Goal of this workflow: a minimum direct gap of 2.636 eV (within 0.010 eV) for CdPbSe2 (R3m), reached by adjusting the pressure. Each run is a GLLB-SC calculation in GPAW 26.7.0. The structures used here were relaxed beforehand with PBEsol. Only the following settings are available for runs: 0, 1, 2 and 4 GPa.

To begin, we calculate at 0 GPa. The result is 2.662 eV. With the first run at the end of the range already too high, every remaining candidate lies on one side. The workflow picks 2 GPa and obtains 2.550 eV. We now know the target falls between 0 GPa and 2 GPa. At 1 GPa, between the two, we get 2.637 eV. That is close enough to 2.636 eV, and the search ends after three runs.